**The pressure at which WGe2 (Fm-3m) reaches a desired density**

To find where the density of WGe2 (Fm-3m) comes to 13.89 g/cm³, within 0.20 g/cm³, we vary the pressure and calculate each setting with r2SCAN in the unnamed plane-wave code. Only the settings -2, -1, 0, 0.3, 0.7, 1.5, 3, 5, 7, 7.5, 10, 15, 30, 50, 75 and 100 GPa are available for calculation.

The first run, at 0 GPa, gives 9.74 g/cm³. So far the result is too low, and physics points the way: pressure raises the density. The search therefore tries 7 GPa and obtains 10.22 g/cm³. Fitting a straight line to the last two runs, we expect the target at about 60.52 GPa. The run at 50 GPa, the nearest setting, returns 12.33 g/cm³. Drawing a straight line through the two latest points puts the target near 81.79 GPa. At 75 GPa, the nearest setting we can use, the value is 13.21 g/cm³. A linear estimate from the last two results points to about 94.32 GPa. We run the closest setting, 100 GPa, and get 13.98 g/cm³. This result lies close enough to the target of 13.89 g/cm³, and the search ends after five runs.